### Search among crystals that contain tellurium for a target minimum direct gap

The task is to find which of 12 crystals that contain tellurium has a minimum direct gap of 1.3 eV, to within 0.1 eV. The minimum direct gap is calculated for one candidate at a time with PBEsol in GPAW. Earlier calculations give the following values of formation energy for the candidates.

| candidate | formation energy (eV/atom) |
|---|---|
| Cd6Te5Se (Cm) | -0.4002 |
| KLiTe (P4/nmm) | -1.0669 |
| AlGaTeS2 (Imm2) | -0.7133 |
| Cd2Pb2Te3Se (P3m1) | -0.2762 |
| AlAuTeS (I2_12_12_1) | -0.3780 |
| Mg2Zn3HgTe6 (P3m1) | -0.4787 |
| Ge2SnTe2Se (Cm) | -0.1939 |
| WTeO6 (P2_1/c) | -1.5524 |
| ZnBeCd4Te4Se2 (P3m1) | -0.3835 |
| RbTlTe (Pnma) | -0.6064 |
| NaIn3P2Te2 (P-4m2) | -0.3421 |
| Sb2As2Te3S3 (Cm) | -0.0906 |

Among crystals that contain tellurium, a higher formation energy has generally gone with a smaller minimum direct gap in earlier results, and the search is steered accordingly.

We began with WTeO6, which gives 1.8 eV.

The value exceeds the target. We therefore moved to KLiTe, whose formation energy is higher at -1.0669 eV/atom, and obtained 2.5 eV.

The result for KLiTe moved away from the target, contrary to the rule of thumb, so the formation energy is not the only factor at work. Since the value is too high, the search moves to a higher formation energy and takes Mg2Zn3HgTe6 (-0.4787 eV/atom), which yields 0.6 eV.

The straight line through the two latest results meets the target at a formation energy of about -0.6954 eV/atom. Among the remaining crystals AlGaTeS2, with -0.7133 eV/atom, is closest, and its result is 2.0 eV.

From the last two results, a linear estimate puts the target at a formation energy of roughly -0.5960 eV/atom. Among those left, RbTlTe is nearest with -0.6064 eV/atom. It yielded 1.4 eV.

That matches the target of 1.3 eV, so this is the crystal being looked for.